Target mean nearest-neighbour distance of TaSnTe4 (single layer): search over biaxial strain in its plane

The biaxial strain in its plane at which the mean nearest-neighbour distance of TaSnTe4 (single layer) comes to 2.8039 Å, within 0.0006 Å, is sought. Calculations were performed with PET-OMAD-S in UPET. No settings other than 0, +1, +2 and +3 % were considered in the calculations.

The search is started at 0 %, where 2.8026 Å is obtained.

The next run used +1 %, which gave 2.8057 Å. This setting was chosen on the side indicated by physics, since stretching a crystal usually moves its atoms apart and the preceding value was too low.

Although 2.8039 Å is bracketed by the results for 0 % and +1 %, which are neighbouring settings, neither result is close enough to it. No finer setting is available. The best result is 2.8026 Å, for 0 %, and linear interpolation puts the target at about +0.4 %.